## Solution: picking one of the crystals of the CdI2 type with a set minimum direct gap

Question: which of the 8 crystals of the CdI2 type reaches a minimum direct gap of 1.83 eV, within 0.03 eV? It is answered by calculating one candidate at a time with LDA in Elk 10.4.9. The crystal structures were relaxed beforehand with another method, r2SCAN+D3(BJ). The mean atomic mass of each candidate is already known:

```
candidate,mean atomic mass (u)
SiO2,20
HfS2,81
SiS2,31
HfSe2,112
PtS2,86
SnS2,61
ZrS2,52
SiSe2,62
```

For crystals of the CdI2 type, earlier results suggest that a higher mean atomic mass mostly comes with a smaller minimum direct gap. The candidates are picked with this in mind.

The search begins with ZrS2, which gives 1.39 eV. The result lies below the target, so SiS2, whose mean atomic mass is lower at 31 u, is tried. It gives 1.83 eV. Match found. The search is complete after two runs.